Among 9 films that contain iodine, we seek a band gap of 1.669 eV, within 0.100 eV. Each trial is one PBEsol calculation in the unnamed plane-wave code.

From earlier calculations, the candidates have the following values of mean nearest-neighbour distance.

| candidate | crystal structure | film | mean nearest-neighbour distance (Å) |
|---|---|---|---|
| Cd2As3I(001) | C2/c | 7.8 Å | 2.5944 |
| Cs2PtI2Br4(110) | – | 8 Å, I at the surface | 2.7733 |
| Na3I2Br(11-20) | P-6m2 | 6.5 Å | 2.9530 |
| SrCaSbI(110) | P4/mmm | 9.9 Å | 3.1637 |
| KInI2(010) | – | 12 Å, K at the surface | 3.3362 |
| VCr2As2I2(001) | C2/m | 6.1 Å | 2.5666 |
| AgIO4(001) | I4_1/a | 11.7 Å | 1.9044 |
| InI(010) | – | 12 Å, In at the surface | 3.1883 |
| Cs3Rb3IBr2Cl3(100) | Cmm2 | 8.7 Å | 3.4246 |

Guide: in earlier results for films that contain iodine, the band gap is mostly larger where the mean nearest-neighbour distance is larger. Candidate 1 is AgIO4(001), which gives 0.000 eV. This is too low, so a crystal with a larger mean nearest-neighbour distance comes next: Cd2As3I(001), with a mean nearest-neighbour distance of 2.5944 Å. It gives 0.383 eV. To bring the value up, we choose a larger mean nearest-neighbour distance. Na3I2Br(11-20) has 2.9530 Å and gives 3.526 eV. A linear estimate places the target at about 2.7411 Å in mean nearest-neighbour distance. Of the remaining crystals, Cs2PtI2Br4(110) (2.7733 Å) is nearest. Result: 0.889 eV. Solution. To reach 1.669 eV, the wanted crystal would need a mean nearest-neighbour distance between 2.7733 Å and 2.9530 Å, as follows from the results and the search rule. No untried candidate falls in this interval, and the search closes here. The closest value obtained was 0.889 eV, for Cs2PtI2Br4(110).